Using r2SCAN+rVV10 in the unnamed plane-wave code, we search for the pressure that brings the volume per atom of H2SeC6S2I2 (P-1) to 15.0 Å³, accepting any result within 0.2 Å³. Only the settings 0, 2, 4, 6 and 8 GPa are available for runs.

Our first calculation was done at 0 GPa. It gives 17.5 Å³.

Our current value was too high. Physics helps here: pressure lowers the volume per atom. That fixes the side of the next setting, 4 GPa, and the run there gave 15.1 Å³.

This result is inside the tolerance, so the search is complete.